Finding the pressure that gives GaB2PN2 (P3m1) a chosen lattice parameter a

For GaB2PN2 (P3m1), we look for the pressure at which the lattice parameter a comes to 2.9341 Å, within 0.0030 Å. Each run is a calculation with LDA in VASP. Calculations are available only at the following settings: 0, 5, 10 and 15 GPa.

Our starting point is 0 GPa, which gives 2.9830 Å. The value so far is too high. Since pressure usually shortens the lattice parameters, the next setting should lie on the side this indicates, so we try 5 GPa. It gives 2.9577 Å.

If we draw a straight line through the last two results, it meets the target near 9.7 GPa. We run at 10 GPa, the closest setting available, and obtain 2.9347 Å. The result lies within the tolerance, so no further runs are needed.